We want the biaxial strain in the (0001) plane at which the minimum optical phonon frequency of ZrTi2 (P6/mmm) comes to 109 cm⁻¹, give or take 1 cm⁻¹. Calculations with PBEsol in GPAW 26.7.0 should tell us. Keep in mind that the calculations can only be done at 0, +0.5, +1 and +1.5 %.

Starting point: 0 %, which gives 99 cm⁻¹.

Too low at the very first setting, which was already at the edge of the range. So the search can only continue on one side, and +0.5 % is the next stop. It returns 106 cm⁻¹.

The step helped but did not reach the target, so the next run goes further, to +1 %. It comes out at 111 cm⁻¹.

Bottom line: no available setting meets the tolerance. The results for neighbours +0.5 % and +1 % sit on either side of 109 cm⁻¹. The nearer one is +1 %, at 111 cm⁻¹, and a straight-line fit between the two reaches the target at about +0.80 %.